This entry looks for the share of Ga replaced by Al at which GaSb (zinc blende) has a mean nearest-neighbour distance of 2.669 Å, within 0.001 Å. The runs use PET-MAD-S 1.6 in UPET. No setting other than 0, 25, 50, 75 and 100 % is open for a run.

Starting at 0 % gives a value of 2.658 Å. The first run sat at the edge of the available settings. It came out too low. Settings on only one side are left to try. The run with 25 % gives 2.663 Å. A linear estimate from the last two runs puts the target near 55 %. The run is made at 50 %, the closest available setting. The result is 2.668 Å. This lies close enough to the target of 2.669 Å. The search stops after three runs.